**Finding the biaxial strain in the (100) plane at which NaLi3H4 (Pmmm) reaches a target band gap**

The question addressed here is which biaxial strain in the (100) plane brings the band gap of NaLi3H4 (Pmmm) to 3.43 eV, to within 0.01 eV, and it is answered by a series of PBE calculations with Quantum ESPRESSO. Only the settings -1.5, -0.75, 0, +0.75 and +1.5 % are admissible in the runs, which means that the search proceeds over these values alone.

The first run, at 0 %, gives 3.33 eV. Because the value is too low and the direction of the change is not yet known, a second calculation is carried out at +0.75 %, giving 3.29 eV. A straight line through the last two runs reaches the target at about -1.88 %. The nearest available setting is -1.5 %, and there the calculation gives 3.43 eV. This lies within the tolerance around the target of 3.43 eV, so the search ends here after three runs.